At which biaxial strain in the (001) plane does SiGe2SnO8 (C2/m) attain a minimum direct gap of 1.7 eV, within 0.1 eV? PBEsol calculations in VASP 6.6.1 address this. Geometry relaxation had been carried out with LDA before these calculations. We considered exclusively the values -3, -1.5, 0, +1.5 and +3 %.

We start at 0 % and obtain 2.2 eV. This is too high, and one run does not indicate the direction, so a second run at +1.5 % follows. It gives 2.0 eV. From a straight line through the two latest results, the target lies near +3.7 %. We use +3 %, the closest setting, and obtain 1.7 eV. The result agrees with the target of 1.7 eV within the tolerance, and the search is complete.